For MoB (I4_1/amd), the aim is a mean nearest-neighbour distance of 2.103 Å, within 0.001 Å, and the quantity to be varied is the strain along [100] under uniaxial stress. The calculations were carried out at the PET-MAD-S 1.6 level in UPET. Calculations are, however, available only at 0, +1, +2 and +3 %, so the answer must be drawn from these settings alone.

The calculation at 0 % returns 2.093 Å.

Because stretching a crystal usually moves its atoms apart, a value that is too low indicates which side of the range to explore. The next run, at +2 %, yields 2.103 Å. As this is within the tolerance of the target, the search is complete, having required two runs in all.